The task: among 12 crystals that contain silver, find a crystal with a formation energy of -0.4635 eV/atom, within 0.0900 eV/atom. VASP 6.6.1 with OFR2 calculates one candidate after another. The table below lists the volume per atom of every candidate, taken from earlier calculations.

| candidate | structure | volume per atom (Å³) |
|---|---|---|
| AlGaAg2O4 | P-6m2 | 11.44 |
| LiTa2AgO6 | R3 | 11.44 |
| Zr3Al3Ag2Pd | P-62m | 18.00 |
| Ta2Ag3 | I4/mmm | 16.92 |
| TlCd2AgSe4 | I-42m | 28.40 |
| AlAgO2 | P6_3/mmc | 10.96 |
| InCd2AgSe4 | I-42m | 27.84 |
| AlGaAg2O4 | P-3m1 | 11.44 |
| GaCd2AgSe4 | I-42m | 26.24 |
| Ag5Pt3 | R-3m | 15.95 |
| AlCd2AgSe4 | I-42m | 26.13 |
| CuAg | CsCl type | 14.08 |

Earlier results for crystals that contain silver show that those with a larger volume per atom mostly have a higher formation energy, and this guides the choice of the next candidate.

We begin with InCd2AgSe4 and obtain -0.5612 eV/atom. This is too low, so the next candidate has a larger volume per atom: TlCd2AgSe4, with 28.40 Å³. It gives -0.4283 eV/atom. With -0.4283 eV/atom, TlCd2AgSe4 meets the target of -0.4635 eV/atom, and the search ends after two runs.